Target: a bulk modulus of 58 GPa (tolerance 6 GPa) among 14 crystals of 5 elements. I run MACE-MPA-0 in MACE on one candidate after another.

For each candidate the volume per atom is already known from earlier calculations, as follows.

```
candidate              volume per atom (Å³)
Al3GaSbAs2P (Cm)                       24.0
NiPtRu2Si3Ge (Pm)                      14.1
KNaPt4Se3S3 (Cm)                       24.0
Cs4NaLi3Si2O8 (P1)                     17.5
VCoNiRuSi8 (Cm)                        14.1
Cs2K3NaTeO2 (P-4m2)                    36.1
Ti5NiSiPbB (Pm)                        15.2
Si4GeSn2CO16 (C2)                      15.0
Mg2ZnCd3Te2Se4 (Cm)                    30.1
Ti2TaNbCu2Ru2 (Pmm2)                   15.0
ZnCd2CuGe2O8 (Pm)                      11.5
BaSrZrSnO6 (P4_2/mmc)                  14.7
ZrHfSiGeSe8 (I-4)                      23.0
AlGa2InSbAs3 (Cm)                      26.5
```

In earlier results for crystals of 5 elements, volumes per atom and bulk moduli mostly move in opposite directions, a larger volume per atom with a lower bulk modulus. That guides which candidate I try.

1. For Al3GaSbAs2P, the first candidate, the bulk modulus is 71 GPa.
2. Too high, so next a crystal with a larger volume per atom: AlGa2InSbAs3, at 26.5 Å³. It gives 56 GPa.

This crystal meets the target of 58 GPa, and the search is over.